This search finds the strain along [0001] under uniaxial stress for which ThAl2 (P6/mmm) reaches a volume per atom of 22.39 Å³, with a tolerance of 0.02 Å³. Runs use LDA+SOC in the unnamed code. Permitted settings for the runs are -1.2, 0, +1.2 and +2.4 %. Intermediate values are not available.

A first calculation at 0 % yields 22.29 Å³. Stretching a crystal usually gives it more volume. As the value is too low, +1.2 % is the next setting to try. It gives 22.40 Å³. With this result inside the tolerance, the search ends. It took two runs. The interpolated setting for exactly 22.39 Å³ is about +1.09 %.